The goal is a minimum direct gap of 5.7 eV, within 0.2 eV, among 14 crystals that contain caesium. We calculate candidates one by one with PBE0 in VASP. All structures come from a prior relaxation with PBE. Below, each candidate comes with its known mean atomic mass.

| candidate | structure | mean atomic mass (u) |
|---|---|---|
| CsBiTeSe | Pmm2 | 137.12 |
| CsLuTeSe | Pmm2 | 128.61 |
| CsBa2PCl2 | P-6m2 | 84.91 |
| Cs2SnPbBr6 | P4/mmm | 107.12 |
| Cs4Sb3As3 | Cm | 112.17 |
| CsInTeSe | Pmm2 | 113.58 |
| CsRbSc2Se4 | C2/m | 78.02 |
| Cs2O | R-3m | 93.94 |
| CsSnPbI5 | Fmmm | 136.66 |
| CsSbF6 | R-3 | 46.08 |
| CsAgF2 | R-3m | 69.69 |
| CsBiF6 | R-3 | 56.98 |
| CsSnPbCl5 | Fmmm | 79.51 |
| Cs2Au2IBr5 | Fmm2 | 118.62 |

For crystals that contain caesium, earlier results link a higher mean atomic mass to a smaller minimum direct gap in most cases, and we pick candidates accordingly.

For CsSbF6, the first candidate, we get 7.9 eV. The result is too high. Next comes CsSnPbCl5, whose mean atomic mass is higher at 79.51 u, and it yields 4.8 eV. From the last two points, a straight line gave about 69.80 u for the mean atomic mass at the target. CsAgF2, with 69.69 u, was nearest among those left and gave 4.7 eV. For CsAgF2, the value goes the wrong way, which shows that the mean atomic mass is not all that counts. Since the value is too low, we try CsBiF6, which has a lower mean atomic mass (56.98 u). It gives 5.7 eV. The search therefore ends with this crystal as the one we are looking for.